### Searching among crystals that contain aluminium for a given elastic constant C33

Calculations with SevenNet-0+D3(BJ) in SevenNet are used to search 9 crystals that contain aluminium for one whose elastic constant C33 comes to 92.1 GPa, allowing a deviation of 10.0 GPa, with one candidate calculated at a time. As a starting point, the table below collects the formation energy of each candidate, as obtained in earlier calculations.

| candidate | structure | formation energy (eV/atom) |
|---|---|---|
| ZnAlAsSe | R3m | -0.545 |
| La2YAlO6 | R-3 | -3.453 |
| AlGaSbAs | P3m1 | -0.215 |
| ScAlInN3 | P3m1 | -1.013 |
| AlGa4As5 | R3m | -0.337 |
| Y2AlGaO6 | R3 | -3.107 |
| Al2SbAs | P-4m2 | -0.251 |
| Ba2TaAlO6 | P4/mmm | -3.083 |
| AlGaCu2O4 | P-3m1 | -1.746 |

Among crystals that contain aluminium, a higher formation energy has mostly gone together with a lower elastic constant C33 in earlier results, which provides a guide for the search. Starting with AlGa4As5, the calculation gives an elastic constant C33 of 111.7 GPa. The result is too high, so a candidate with a higher formation energy is needed, and AlGaSbAs, at -0.215 eV/atom, gives 95.8 GPa. With this result, the crystal in question is identified as the one that was sought, after two runs in total.